Among 8 crystals of space group R3m that contain selenium, a crystal with a band gap of 1.58 eV, within 0.04 eV, was sought. Candidates were calculated one after another using HSE06 in the unnamed code. Structural relaxation had been done earlier with PBE, and those structures were used as input.

Each candidate is listed below with its mean atomic mass, which was known before the search.

```
candidate,mean atomic mass (u)
ZnCdSe2,83.9
Zn3Cd2Te3Se2,96.2
Sn4Se3S5,72.7
Zn3Be2Te3Se2,75.5
ZnHgTeSe,118.1
NbCu3Se3S,69.1
Zn2Cd2Te3Se,102.2
Zn4CdHg3Se8,100.5
```

In earlier results for crystals of space group R3m that contain selenium, a smaller band gap was mostly found where the mean atomic mass was higher. This trend guided the search.

The search began with Zn3Cd2Te3Se2, whose band gap came out as 1.03 eV. To bring the value up toward the target, Zn3Be2Te3Se2 was taken next for its lower mean atomic mass of 75.5 u. The result was 1.78 eV. The last two results, joined by a straight line, suggested a mean atomic mass of about 81.0 u. The next run was therefore for ZnCdSe2, at 83.9 u, and gave 1.60 eV. This crystal was accepted as the one sought, which ended the search.